Finding the strain along [010] under uniaxial stress that gives PdPt5SiGe2 (Amm2) a chosen density

Task: find the strain along [010] under uniaxial stress that brings the density of PdPt5SiGe2 (Amm2) to 15.357 g/cm³. The result may deviate by 0.006 g/cm³. We compute with r2SCAN in VASP 6.6.1. Only the following settings can be computed: -1.5, 0, +1.5 and +3 %.

The search begins at -1.5 %. This gives 15.377 g/cm³. The value so far is too high. We know that stretching a crystal usually lowers its density. The next setting is therefore +1.5 %. It gives 15.315 g/cm³. The linear estimate from the last two runs is about -0.5 %. We run the nearest setting, 0 %. The result is 15.354 g/cm³. This is within the tolerance. The search ends.